This search asks which of 11 crystals that contain titanium reaches a mean nearest-neighbour distance of 2.78 Å, within 0.02 Å. We use PBEsol in VASP 6.6.1 and calculate one candidate at a time.

The table below gives the known mean atomic mass of each candidate.

```
candidate	mean atomic mass (u)
HfTiMo2O8 (P2/m)	45.5
ZrTiO4 (P2_1/c)	33.8
TiW2 (cubic Laves)	138.5
Ti2SiPb3O9 (P4/mmm)	59.3
HfTi5N6 (C2/m)	41.8
TiTa4VC4 (C2/m)	87.1
NaLiTi4O8 (F-43m)	25.0
Sc5TiN6 (P-3m1)	29.7
TiSi5N8 (F-43m)	21.5
ZrTi2TaSi4 (Pmmm)	60.0
Sr2HfTiO6 (P4/mbm)	49.8
```

Our choice was guided by earlier results for crystals that contain titanium, which show that those with a higher mean atomic mass mostly also have a larger mean nearest-neighbour distance. The calculation for ZrTi2TaSi4, the first candidate, gives 2.59 Å. That is too low. The next candidate should have a higher mean atomic mass, so we choose TiTa4VC4, with 87.1 u, and obtain 2.14 Å. With TiTa4VC4, the value went the wrong way, contrary to what the rule of thumb suggests. Evidently the mean atomic mass alone does not decide the outcome. We carry on. Since we are below the target, we look for a higher mean atomic mass. For TiW2 it is 138.5 u, and the result is 2.77 Å. This is the crystal we were looking for, so the search ends here after three runs.